Looking through crystals of space group F-43m for a crystal with a given formation energy

Using GPAW with WC, we go through 16 crystals of space group F-43m, one at a time, to find a formation energy of -1.453 eV/atom within 0.100 eV/atom. From earlier calculations we already know the mean nearest-neighbour distance of each candidate:

| candidate | mean nearest-neighbour distance (Å) |
|---|---|
| NiCu2Sn | 2.591 |
| HfAlIrRu | 2.701 |
| ZnGa4CdO8 | 2.012 |
| TiCu4Ag | 2.543 |
| HfTlIrRu | 2.798 |
| SiPb6O8 | 2.004 |
| TiCu4Ru | 2.499 |
| HfSi5N8 | 1.864 |
| TiCu4Ir | 2.497 |
| Fe2CoGe | 2.450 |
| TiSi5N8 | 1.854 |
| ZrSiO4 | 1.686 |
| BaSrZnWO6 | 2.120 |
| SiSn6O8 | 1.946 |
| InNiCu2 | 2.584 |
| Sc4ZnCdO8 | 2.073 |

For crystals of space group F-43m, earlier results suggest a simple guide: a larger mean nearest-neighbour distance usually comes with a higher formation energy.

For SiSn6O8, the first candidate, we obtain -1.601 eV/atom. We need to go up, so we try a larger mean nearest-neighbour distance: SiPb6O8 at 2.004 Å, which gives -1.450 eV/atom. With this result within the tolerance, we have found our crystal after two runs in total.